Calculations with LDA in SIESTA 5.4.2 are used to track down the share of Sn replaced by Ge at which the formation energy of Si3Sn3N8 (Pm) comes to -0.72 eV/atom, allowing a margin of 0.02 eV/atom. Because runs can only be performed at 0, 33.3, 66.7 and 100 %, the question comes down to choosing among these settings.

To begin with, a run at 66.7 % gives -0.87 eV/atom. This result is below the target, and one run alone cannot show which way the setting should move, so the next run is made at 33.3 %, giving -0.79 eV/atom. On a linear estimate, the target lies at about 4 %. The nearest setting that can be used is 0 %, and it gives -0.71 eV/atom. That falls inside the tolerance, which brings the search to a close.

The table below lists every run described above, in the order in which it was carried out.

| share replaced (%) | formation energy (eV/atom) |
|---|---|
| 66.7 | -0.87 |
| 33.3 | -0.79 |
| 0 | -0.71 |